This entry records a search for the thickness of a film with (110) faces at which BeCo2Si (Heusler) attains a density of states near the Fermi level of 0.67 states/eV per atom to within 0.02 states/eV per atom, using PBEsol in SIESTA. For this question the available runs cover 3.8, 5.6, 7.5 and 9.4 Å only.

A first calculation at 9.4 Å returns 0.55 states/eV per atom. The opening run sat at the end of the available range and fell short of the target. Only one direction is left to try, so 5.6 Å follows, with a result of 0.75 states/eV per atom.

The results at 5.6 Å and 9.4 Å enclose the target. The run at 7.5 Å, which lies between them, comes out at 0.66 states/eV per atom. The result lies within the allowed deviation from the target, so the search ends after three runs.